Our question: at what shear strain between [001] and [110] does the minimum direct gap of BAs (zinc blende) reach 3.721 eV, within 0.030 eV? We answer it with G0W0@PBE calculations in VASP. All structures had already been relaxed with PBEsol. The calculations here used those structures. The answer must come from the settings we can actually run. Those are 0, +1.12, +2.25 and +3.38 %, and only those.

First try: 0 %. This gives 4.106 eV. The first run sat at the edge of the available settings. Its result was too high, so every remaining candidate lies on one side. We try +2.25 % and get 3.811 eV. Fit a straight line to the last two points. The target falls at roughly +2.9 %. So we run at +3.38 %, the nearest setting. We get 3.648 eV. No setting reaches the target. The target of 3.721 eV lies between the results for +2.25 % and +3.38 %, which are neighbours, but neither is within the tolerance. The closest is +3.38 %, with 3.648 eV. A straight line between the two results reaches the target at about +2.9 %.

All runs are collected in the following table. They appear in the order in which they were done.

```
strain (%)  minimum direct gap (eV)
0                             4.106
2.25                          3.811
3.38                          3.648
```